### Thickness of a film with (110) faces needed for a given minimum direct gap in HgTe (zinc blende)

Target: a minimum direct gap of 0.62 eV ± 0.02 eV for HgTe (zinc blende). Setting varied: thickness of a film with (110) faces. Method: PBEsol, run in VASP. Only the settings 7, 9.3, 11.6 and 14 Å are available for runs.

The first run, at 11.6 Å, gives 0.38 eV. This is too low, and one run does not show which way to go. A second run at 9.3 Å gives 0.62 eV. That is within the tolerance. The search stops here, after two runs.